A crystal with the wanted minimum direct gap among crystals that contain aluminium

Using ABINIT with PW91, candidates among 10 crystals that contain aluminium are calculated one by one until one has a minimum direct gap of 2.639 eV, within 0.100 eV. The crystal structures were relaxed beforehand with PBE. The mean atomic mass, already known, is listed for each candidate:

| candidate | mean atomic mass (u) |
|---|---|
| AlGaIn2N4 (P-42m) | 47.80 |
| Al2O3 (R3m) | 20.39 |
| VAlC2 (R3m) | 25.49 |
| AlGaIn2P4 (P-42m) | 56.28 |
| YAlO3 (P6_3/mmc) | 32.78 |
| YAlO3 (cubic perovskite) | 32.78 |
| ScAlN2 (C2/m) | 24.99 |
| Al2AsP (R3m) | 39.96 |
| AlIn3O6 (R3) | 46.74 |
| Ga3AlN4 (Pm) | 36.52 |

Among crystals that contain aluminium, a higher mean atomic mass mostly goes with a smaller minimum direct gap, according to earlier results. The choice follows this.

Beginning with VAlC2 gives 1.450 eV. The result is below target. Next comes Al2O3, whose mean atomic mass is lower at 20.39 u, and it gives 4.029 eV. A straight line through the last two results puts the target at a mean atomic mass of about 23.14 u. Nearest among those left is ScAlN2 (24.99 u), which gives 2.449 eV. Closest so far: ScAlN2, at 2.449 eV. The search rule and the results point to a mean atomic mass from 20.39 u to 24.99 u for the wanted crystal, and no untried candidate has one in that range. Search closed after three runs with no crystal found.